## Solution sheet: minimum direct gap of crystals of space group R3m

Among 8 crystals of space group R3m, which one has a minimum direct gap of 1.96 eV, within 0.20 eV? Calculations with G0W0@PBEsol in VASP check one candidate at a time. Before these calculations, the structures were relaxed with r2SCAN.

For every candidate, the mean atomic mass is already available:

| candidate | mean atomic mass (u) |
|---|---|
| Al3GaAs3P | 50.8 |
| AlGaAsP | 50.7 |
| KNO3 | 20.2 |
| RbO3F | 30.5 |
| AlGaSbAs | 73.3 |
| RbClO3 | 33.8 |
| MgHgS2 | 72.3 |
| Al2In3P5 | 55.3 |

Earlier results for crystals of space group R3m show that a higher mean atomic mass mostly goes with a smaller minimum direct gap. We use this to choose.

Start with RbClO3. The result is 8.67 eV.

This is too high, so we need a higher mean atomic mass. AlGaSbAs has 73.3 u. Its result is 1.07 eV.

Draw a straight line through the last two results. It meets the target at a mean atomic mass of about 68.7 u. So we try MgHgS2, whose mean atomic mass is 72.3 u. It gives 1.46 eV.

The result is below the target. We pick a crystal with a lower mean atomic mass. This is Al2In3P5, at 55.3 u. It gives 1.82 eV.

This crystal fits. The search stops here.